Search among 11 crystals with the cubic perovskite structure for one with a minimum direct gap of 1.2 eV, with a tolerance of 0.1 eV. The minimum direct gap of each candidate is calculated in turn, with PBEsol in FLEUR. Relaxation of the structures was done separately, with r2SCAN, ahead of these runs.

Known mean atomic mass for all candidates:

```json
[
  {"candidate": "AlBiO3", "mean atomic mass (u)": 56.79},
  {"candidate": "BaZrO3", "mean atomic mass (u)": 55.31},
  {"candidate": "RbGeI3", "mean atomic mass (u)": 107.76},
  {"candidate": "BaLiF3", "mean atomic mass (u)": 40.25},
  {"candidate": "SrZrO3", "mean atomic mass (u)": 45.37},
  {"candidate": "CaZrO3", "mean atomic mass (u)": 35.86},
  {"candidate": "HfSnO3", "mean atomic mass (u)": 69.04},
  {"candidate": "BaSiO3", "mean atomic mass (u)": 42.68},
  {"candidate": "CsCdBr3", "mean atomic mass (u)": 97.01},
  {"candidate": "KTaO3", "mean atomic mass (u)": 53.61},
  {"candidate": "BaSnO3", "mean atomic mass (u)": 60.81}
]
```

Within crystals with the cubic perovskite structure, earlier results mostly pair a higher mean atomic mass with a smaller minimum direct gap. The selection follows this.

1. A first calculation on SrZrO3 returns 3.6 eV.
2. Above target, so the next pick is BaSnO3, whose mean atomic mass, 60.81 u, is higher. Result: 1.2 eV.

Found it. This crystal meets the tolerance after two runs.